Selecting a crystal from crystals that contain germanium by its effective electron mass

In this section I try to find which of 14 crystals that contain germanium has an effective electron mass of 0.17 mₑ to within 0.02 mₑ, calculating the effective electron mass of one candidate after another with MS2 in VASP. Before these calculations, the structures of the crystals had been relaxed with a different method, PBEsol. Earlier calculations provide the band gap of all the candidates, and these values are collected in the following table.

| candidate | structure | band gap (eV) |
|---|---|---|
| Ge2SiN4 | P2_1/m | 3.1 |
| Hf3GeO8 | C2/m | 2.7 |
| Ge2SnN4 | P2_1/m | 1.4 |
| GeO2 | P3_121 | 3.8 |
| HfSi2GeO8 | I-4m2 | 1.9 |
| HfSi4GeN8 | Pm | 3.0 |
| Si3GeO8 | C2/m | 4.5 |
| Zr3GeO8 | C2/m | 2.6 |
| SiGe2SnO8 | Immm | 2.3 |
| Ge5SnN8 | Pm | 1.8 |
| TiGe2O6 | C2 | 4.5 |
| GeSn3O8 | C2/m | 1.3 |
| MgGeN2 | P3m1 | 0.3 |
| MgGeN2 | Pna2_1 | 3.0 |

Since earlier results for crystals that contain germanium show that a larger band gap generally comes with a larger effective electron mass, this was used as a guide in the search. I started with MgGeN2 (P3m1), and its effective electron mass comes out as 0.12 mₑ. This is too low, so the next candidate should have a larger band gap: GeSn3O8, with a band gap of 1.3 eV, which gives 0.19 mₑ. This value is sufficiently close to the target, so this crystal is the one the search was aiming for.